# A search among crystals that contain titanium for a crystal with a given formation energy

This search looks among 12 crystals that contain titanium for one whose formation energy is -0.336 eV/atom within 0.020 eV/atom, calculating candidates one by one with optPBE-vdW in VASP 6.6.1. The mean nearest-neighbour distance of each candidate is known from earlier calculations and is listed in the following table.

```
candidate             mean nearest-neighbour distance (Å)
TiNbCu (P4/nmm)                                     2.709
TiPdSiGe (Pmn2_1)                                   2.568
TiSn2Se4S2 (P-3m1)                                  2.659
TiNiSiGe (Pmn2_1)                                   2.432
TiCuW (P4/nmm)                                      2.660
TiTa2AlC2 (P6_3/mmc)                                2.288
TiNbN2 (R-3m)                                       2.154
TiAuPd (Cmme)                                       2.701
Ti2MoSi4Ge2 (C222)                                  2.574
TiNb2AlC2 (P6_3/mmc)                                2.292
TiCuMo (P4/nmm)                                     2.653
TiPd2 (I4/mmm)                                      2.695
```

Earlier results for crystals that contain titanium show that those with a larger mean nearest-neighbour distance mostly have a higher formation energy, and this guided the choice of candidates.

1. The first candidate is TiNbN2, whose formation energy comes out as -1.502 eV/atom.
2. Since the result lies below the target, we turn to a crystal with a larger mean nearest-neighbour distance, namely TiNbCu (2.709 Å), which yields -0.090 eV/atom.
3. Following a linear estimate of about 2.612 Å for the mean nearest-neighbour distance, we choose Ti2MoSi4Ge2, the closest remaining candidate at 2.574 Å, and obtain -0.351 eV/atom.

That places it within the tolerance, and the search concludes after three runs.